Screening crystals of four elements by shear modulus

The task is to find, among 11 crystals of four elements, one with a shear modulus of 192.1 GPa within 5.0 GPa. Each candidate is calculated in turn with PET-OMAD-S in UPET.

Earlier calculations give the following values of volume per atom for the candidates.

```
candidate           volume per atom (Å³)
Zr2NbC2N (P-3m1)                    11.8
NbMo2CN2 (P-6m2)                    10.2
Zr5HfCN5 (P3m1)                     11.9
Ti4ZnSnN2 (P-6m2)                   13.3
Li6InAuS4 (R-3)                     17.9
Zn2CdSe2S (Cm)                      23.0
Ta3NbWMo3 (Cmm2)                    16.4
Y3Ga2InN6 (P3m1)                    15.3
TlBiTeSe (C2/m)                     30.9
Al4Ga3In3Sb10 (Pm)                  30.5
LiMgPtSn (F-43m)                    16.5
```

For crystals of four elements, earlier results suggest that a larger volume per atom mostly comes with a lower shear modulus. The candidates are picked with this in mind. The first candidate is Y3Ga2InN6, with a shear modulus of 37.6 GPa. Below the target: a smaller volume per atom is needed, and Zr2NbC2N, at 11.8 Å³, gives 153.6 GPa. By a linear estimate from the last two results, the target lies at a volume per atom near 10.6 Å³. Closest among the rest is NbMo2CN2, at 10.2 Å³, which gives 191.7 GPa. That matches the target of 192.1 GPa, and the search stops after three runs.